Here 13 crystals that contain hafnium are screened for a formation energy of -0.8151 eV/atom, within 0.0700 eV/atom. The formation energy of each candidate is computed separately with PET-OMat-S in UPET. The table below lists the mean nearest-neighbour distance for each candidate. The values come from earlier calculations.

| candidate | structure | mean nearest-neighbour distance (Å) |
|---|---|---|
| Y3Hf3CoHg2 | Amm2 | 2.8535 |
| ZrHfC | Pmn2_1 | 2.2934 |
| Zr7HfC3N5 | Cm | 2.2942 |
| HfTiMoN3 | Imm2 | 2.1468 |
| Hf2TaNbWC5 | Cm | 2.2319 |
| Zr5Hf2CN6 | Cm | 2.2631 |
| HfTiWN3 | Imm2 | 2.1496 |
| Hf2TiN3 | P2/m | 2.2073 |
| HfIn | Pnma | 2.8735 |
| Hf3TiSi2Ge2 | Fmmm | 2.7016 |
| Hf5GeN8 | I-4 | 1.9797 |
| Hf2Ta | P-3m1 | 3.0212 |
| HfWN2 | P4/mmm | 2.2173 |

The choice of candidates rests on earlier results for crystals that contain hafnium. In these, the formation energy is mostly higher where the mean nearest-neighbour distance is larger.

ZrHfC is calculated first. The result is -0.6463 eV/atom. Since the result is too high, Hf2TiN3 is chosen next for its smaller mean nearest-neighbour distance of 2.2073 Å. It yields -1.7871 eV/atom. Being below the target, this calls for a candidate with a larger mean nearest-neighbour distance. Hf2TaNbWC5, at 2.2319 Å, gives -0.6348 eV/atom. The result is above the target. The next candidate, HfWN2, has a smaller mean nearest-neighbour distance of 2.2173 Å and gives -0.8085 eV/atom. With this result, the target of -0.8151 eV/atom is met within the tolerance. The crystal sought has thus been found.